Among 10 crystals of space group C2/m, we seek a Debye temperature of 504.3 K, within 10.0 K. Each trial is one PET-OMat-S calculation in UPET.

Below, volume per atom for each candidate, taken from earlier calculations.

| candidate | volume per atom (Å³) |
|---|---|
| W5Mo2 | 16.1 |
| Ni2PbAs2H2O10 | 11.5 |
| Hf3CN2 | 12.0 |
| Ta2NbC3 | 11.3 |
| MgMnS2 | 17.8 |
| NbAs2 | 18.6 |
| Sc2Al3InN6 | 10.9 |
| Ni3RuSi8 | 13.8 |
| Ge4Sn3S7 | 22.3 |
| FeAuB8 | 8.4 |

Earlier results for crystals of space group C2/m show that a larger volume per atom mostly goes with a lower Debye temperature. This guides the choice.

1. First, Sc2Al3InN6. Its Debye temperature comes out as 696.8 K.
2. Since the value is too high, MgMnS2 follows, its volume per atom being larger at 17.8 Å³. It yields 418.5 K.
3. The last two results, on a straight line, meet the target at a volume per atom of about 15.7 Å³. Nearest among those left: W5Mo2, 16.1 Å³, giving 379.1 K.
4. Against the rule of thumb, W5Mo2 lands further from the target. Clearly volume per atom alone does not decide, and we continue. Since the value is too low, Hf3CN2 follows, its volume per atom being smaller at 12.0 Å³. It yields 498.9 K.

The search ends at Hf3CN2, which gives 498.9 K, after four runs.